**Screening crystals that contain gallium by effective electron mass**

Looking for an effective electron mass of 0.139 mₑ within 0.009 mₑ among 13 crystals that contain gallium, calculating one candidate at a time with PBEsol in GPAW 26.7.0. Structures come from an earlier relaxation with PBE.

Below is the minimum direct gap per candidate, as found in earlier calculations.

| candidate | minimum direct gap (eV) |
|---|---|
| MgGa4CdO8 (F-43m) | 2.07 |
| GaAlN2 (P-4m2) | 2.69 |
| Al5GaSb6 (P3m1) | 0.55 |
| AlGa2As2P (Imm2) | 0.93 |
| YGa2N3 (P3m1) | 1.46 |
| MgZnGa4O8 (F-43m) | 2.68 |
| ScGaO3 (C2/m) | 3.28 |
| YGaN2 (P3m1) | 1.01 |
| Ga6AsP5 (C2) | 1.31 |
| AlGa2As3 (R3) | 0.48 |
| LuGa3O6 (R3) | 2.61 |
| Al5GaN6 (P31m) | 3.57 |
| ScGaInN3 (P3m1) | 0.89 |

Earlier work on crystals that contain gallium suggests a rule of thumb: where the minimum direct gap is larger, the effective electron mass is mostly larger too. We follow it here.

1. ScGaO3 goes first and gives 0.421 mₑ.
2. Too high, so we chose Al5GaSb6, with a smaller minimum direct gap of 0.55 eV. It gives 0.058 mₑ.
3. Linear estimate: a minimum direct gap of about 1.16 eV. The nearest remaining candidate is YGaN2 at 1.01 eV, which gives 0.131 mₑ.

This is the crystal we were looking for, found after three runs.